This entry searches 13 crystals that contain sulfur for a formation energy of -0.48 eV/atom, within 0.03 eV/atom. Each candidate is calculated in turn with PBEsol+D3 in SIESTA.

The table below gives the known mean atomic mass of every candidate.

| candidate | structure | mean atomic mass (u) |
|---|---|---|
| Cd4TeS3 | P3m1 | 84.2 |
| Mg5ZnS6 | Cmmm | 31.6 |
| Al2SeS | P6_3mc | 41.2 |
| Ga2In2Se3S | P3m1 | 79.8 |
| SiPbCS | R3m | 69.8 |
| Sb4Se3S3 | C2/m | 82.0 |
| CdAg2SnS4 | I-42m | 71.9 |
| Cd2HgS3 | I-4m2 | 86.9 |
| MgCd2S3 | I-4m2 | 57.6 |
| Ga4Se3S | P3m1 | 68.5 |
| Zn3Te2S | I-4m2 | 80.6 |
| Mg3Te2S | I-4m2 | 60.0 |
| CsKS3 | Cmc2_1 | 53.6 |

Earlier results for crystals that contain sulfur show that a higher mean atomic mass mostly goes with a higher formation energy. This guides the choice of candidates.

The search starts with Mg5ZnS6. The result is -1.55 eV/atom. Too low. SiPbCS is chosen next for its higher mean atomic mass of 69.8 u. The result is 0.42 eV/atom. A straight line through the last two results puts the target at a mean atomic mass of about 52.3 u. Of the candidates left, CsKS3 comes nearest, with 53.6 u. It gives -1.19 eV/atom. Linear estimate from the last two results: mean atomic mass of about 60.7 u. Nearest remaining candidate: Mg3Te2S, at 60.0 u. Result: -1.02 eV/atom. Below the target. The search turns to Ga4Se3S, whose mean atomic mass is 68.5 u, a higher value. Its result is -0.64 eV/atom. Search closed without a match after five runs. The results so far and the search rule put the wanted mean atomic mass between 68.5 u and 69.8 u. No untried candidate has a mean atomic mass in that interval. The closest result was that of Ga4Se3S, at -0.64 eV/atom.